The goal is a lattice parameter b of 2.809 Å, within 0.001 Å, for WMoO4 (Cm). The setting to adjust is the pressure, and each run uses PBE+D3(BJ) in GPAW. Runs can only be set up at the following settings: 0, 1, 2, 3 and 4 GPa.

The search begins at 0 GPa, which gives 2.818 Å. So far the result is too high, and it is known that pressure usually shortens the lattice parameters. The search therefore continues with 2 GPa and obtains 2.812 Å. Taking a straight line through the last two points, the target falls at about 3.0 GPa. Running at the nearest setting, 3 GPa, gives 2.809 Å. That is close enough to 2.809 Å to lie within the tolerance, so the search stops after three runs.